For ZnGeN2 (P2_1/c), the biaxial strain in the (001) plane is changed until the band gap comes to 1.746 eV, within 0.008 eV. Method: LDA. Program: SIESTA 5.4.2. Relaxation of the structures was done earlier, with PBEsol. Runs are available only at -1.5, -0.75, 0, +0.75 and +1.5 %.

At 0 %, the first run gives 1.789 eV. The value is above the target. With one run the direction is not known, so the second run is at −0.75 %. Result: 1.822 eV. A straight line through the two latest runs meets the target at about +0.98 %. At +0.75 %, the nearest setting, the run gives 1.746 eV. This meets the target of 1.746 eV. No further runs.